This search sought the biaxial strain in the (0001) plane giving Ta2NbN3 (P-62m) a volume per atom of 10.60 Å³, within 0.01 Å³. All runs used PET-MAD-S 1.6 with UPET 0.3.1. Runs were possible only at -1.5, -1, -0.5 and 0 %.

The search started at −0.5 %, which gave 10.70 Å³. The last value came out too high. As stretching a crystal usually gives it more volume, the appropriate side was clear, and −1 % produced 10.61 Å³. The tolerance was met at this point, and the search for 10.60 Å³ was complete.